Exercise: tuning the maximum zone-centre phonon frequency without LO shift of GaInS3 (R3c) through the biaxial strain in the (0001) plane

Exercise: find the biaxial strain in the (0001) plane for which the maximum zone-centre phonon frequency without LO shift of GaInS3 (R3c) equals 334.62 cm⁻¹ to within 2.00 cm⁻¹. We use r2SCAN, as implemented in the unnamed code. Only the settings -3, -1.5, 0, +1.5 and +3 % are available for the calculations.

Step 1: run at 0 %. The value is 355.40 cm⁻¹. That is too high. A single point does not show the trend. A run at +3 % gives 335.04 cm⁻¹. That is close enough to 334.62 cm⁻¹. No further run is needed.